# The substitution energy of antimony-doped crystals and the search for a set value

The search covers 14 antimony-doped crystals. Target: a substitution energy of 4.199 eV, within 0.300 eV. Each run is one r2SCAN+rVV10 calculation in the unnamed plane-wave code for one candidate.

We already know the change in volume per atom of every candidate from earlier calculations. Here they are.

```
candidate	crystal structure	defect	change in volume (%)
Hf2Te3Se	P3m1	Sb-doped, cell of 24 atoms	0.98
Ga2Se3	I4_1md	Sb-doped, cell of 40 atoms	1.32
Si9Sn	R3m	Sb-doped, cell of 40 atoms	-0.35
Mo2TeSeS2	P3m1	Sb-doped, cell of 36 atoms	2.51
GeSnBi4Te8	C2/m	Sb-doped, cell of 28 atoms	-1.53
AlN	zinc blende	Sb-doped, cell of 54 atoms	2.59
PtS	P4_2/m	Sb-doped, cell of 32 atoms	3.09
Mo4Te4Se3S	P3m1	Sb-doped, cell of 36 atoms	-0.54
TaW3Te4Se4	P3m1	Sb-doped, cell of 36 atoms	-0.39
ZnGeN2	P3m1	Sb-doped, cell of 36 atoms	2.61
HfNi2Si2	I4/mmm	Sb-doped, cell of 25 atoms	3.32
Ge2As2Te5	P-3m1	Sb-doped, cell of 36 atoms	0.71
NbWS4	P-6m2	Sb-doped, cell of 24 atoms	2.63
ZrSiO4	I4_1/amd	Sb-doped, cell of 36 atoms	4.21
```

Earlier results for antimony-doped crystals give a useful rule. A larger change in volume per atom mostly comes with a higher substitution energy. So the change in volume per atom guides the choice.

For Sb-doped AlN, the first candidate, the substitution energy is 7.959 eV. Too high. We move to a smaller change in volume per atom and pick Sb-doped Si9Sn, whose change in volume per atom is -0.35 %. This gives 0.396 eV. A straight line through the last two results reaches the target at a change in volume per atom near 1.13 %. The closest candidate still left is Sb-doped Hf2Te3Se (0.98 %), which gives 1.538 eV. This is too low. So the next crystal should have a larger change in volume per atom. We take Sb-doped Mo2TeSeS2, with change in volume per atom 2.51 %. It gives 4.154 eV. This is the crystal we wanted. It took four runs.